# Value of the biaxial strain in the (001) plane for a chosen volume per atom in Na3IO (Pm-3m)

Calculations with SevenNet-0 in SevenNet are used to find the biaxial strain in the (001) plane that brings the volume per atom of Na3IO (Pm-3m) to 21.85 Å³, within 0.06 Å³. Calculations are available only at the following settings: -2.4, -1.2, 0, +1.2 and +2.4 %.

The first run, at 0 %, gives 21.16 Å³.
The value so far is too low. Since stretching a crystal usually gives it more volume, the next run uses +2.4 %, which gives 21.84 Å³.
With 21.84 Å³ at +2.4 %, the target of 21.85 Å³ is met after two runs.